This entry records a search for the thickness of a hydrogen-capped film with (110) faces at which SiGe (zinc blende) has a band gap of 1.1 eV, to within 0.1 eV. All runs use PBEsol in VASP 6.6.1. Only the settings 3.9, 7.9, 11.8 and 15.7 Å were available for the calculations.

At 11.8 Å, the result was 0.9 eV. As the value is too low and the direction is not yet known, a second point was calculated at 3.9 Å. The result was 2.1 eV. The runs at 3.9 Å and 11.8 Å fall on either side of the target. The next calculation, at 7.9 Å, gave 1.1 eV. The target is thus met within the tolerance, and the search concludes.